Calculations with PBEsol in Quantum ESPRESSO are used to find the thickness of a film with (100) faces that gives PdIrGe (P4/nmm) a density of states near the Fermi level of 0.792 states/eV per atom, with a tolerance of 0.010 states/eV per atom. Runs are available at 3.8, 5.7, 7.7 and 9.6 Å and at no intermediate or further settings.

Starting at 3.8 Å, the calculated value is 0.901 states/eV per atom. The first run used a setting at one end of the available range, and the result was too high. Only settings on one side are therefore left, and 5.7 Å was run next. It gave 0.789 states/eV per atom. This is within the tolerance, so the search ends after two runs.